## Search among crystals that contain calcium for a given formation energy

Of 14 crystals that contain calcium, one is sought whose formation energy comes to −1.16 eV/atom, within 0.10 eV/atom. Each candidate is calculated in turn with PBE in CP2K.

The following table lists the mean nearest-neighbour distance for every candidate, taken from earlier calculations.

```
candidate          structure  mean nearest-neighbour distance (Å)
CaZrGa2Si2              Imm2                               2.5690
CaLa2SnO6             P2_1/c                               2.1916
CaZrO3      cubic perovskite                               2.2391
CaCuF3                  P2/m                               1.9874
CaZn3O4                   Cm                               2.0260
CaPb3Se2S2              R-3m                               3.0054
BaCa2As2              Cmc2_1                               3.0345
CaSc2Ge2                P4mm                               2.7177
Ca2HfSnO6               P4mm                               2.1159
BaCaHf2O6             P4/mmm                               2.2249
CaNiPI                   R3m                               2.6487
Ca2VGaO6              P2_1/c                               1.9812
BaCaSn2O6             P4/mmm                               2.2341
Ca2ScNbO6             P4/mmm                               2.1251
```

Earlier results for crystals that contain calcium show that those with a larger mean nearest-neighbour distance mostly have a higher formation energy. This guides the choice among the candidates. First comes CaZrO3. Its formation energy is −3.13 eV/atom. To raise the result, a crystal with a larger mean nearest-neighbour distance is taken: BaCa2As2 (3.0345 Å). Its result is −1.13 eV/atom. The result lies within the tolerance, so this crystal is the one sought. The search took two runs.